Control of the Grüneisen parameter of InAs (zinc blende) by the pressure

For InAs (zinc blende), the pressure is sought at which the Grüneisen parameter comes to 0.158 within 0.020. The runs use PBEsol in Quantum ESPRESSO. Calculations are available only at the following settings: 0, 1.5, 3 and 4.5 GPa.

The search begins at 0 GPa, with a result of 0.581. Because the first setting lay at the limit of the range and the value came out too high, only one side is left to search. The run at 1.5 GPa gives 0.463.

A straight line through the two latest runs gives about 5.4 GPa. Rounded to the nearest setting, 4.5 GPa, the run yields 0.159. That meets the target: at 4.5 GPa the value is 0.159, after three runs.